At which biaxial strain in the (001) plane does CdSiGeSnO7 (P1) have a strain normal to the plane of 1.12 %, within 0.20 %? Calculations with PBE in VASP provide the answer. Runs exist for -2, -1, +1 and +2 % and for no other settings, so the question has to be answered on this grid.

The first run, at +2 %, gives -2.22 %. As a crystal that is stretched in a plane usually gets thinner across it, and the present value is too low, the search moves towards +1 %. With this setting we obtain -1.11 %. A linear estimate based on the last two runs places the target at roughly -1.0 %. At -1 %, the closest setting we can use, the result is 1.13 %. With this value inside the tolerance, the search is complete after three runs.